### Screening of crystals that contain cadmium for a chosen maximum atomic spin moment

Which of 11 crystals that contain cadmium comes to a maximum atomic spin moment of 6.82 μB, within 0.20 μB? Calculations with PBE+U in VASP, made one candidate at a time, answer this.

For each candidate, the volume per atom was already available from earlier calculations. These values are as follows.

```
candidate,volume per atom (Å³)
EuCdAu2Ge (P4/nmm),23.58
VCd2SbO6 (Cmc2_1),14.01
EuZnCd4 (P-62m),24.17
CdNi4O7 (C2/c),13.19
CdNi2GeO5 (P4/nmm),12.10
Cr4Cd2O9F2 (C2/m),12.13
V4CdO10 (C2/m),13.00
RbCdCoF6 (Imma),16.35
CdFeCuF6 (P-31c),13.67
Ta2Cd2NiO8 (C2/c),12.56
Cd3Ni9O16 (C2),11.15
```

Among crystals that contain cadmium, a larger volume per atom has mostly gone with a larger maximum atomic spin moment in earlier results. This guided the choice of candidates. A first calculation for CdFeCuF6 gave 4.30 μB. The value was too low. RbCdCoF6 has a larger volume per atom (16.35 Å³) and gave 3.24 μB. With RbCdCoF6, the value moved away from the target instead of toward it, so the volume per atom cannot be the only factor. To bring the value up, I chose EuZnCd4, whose volume per atom is larger at 24.17 Å³. Its result was 6.75 μB. With this result inside the tolerance, this crystal is the one sought, found after three runs.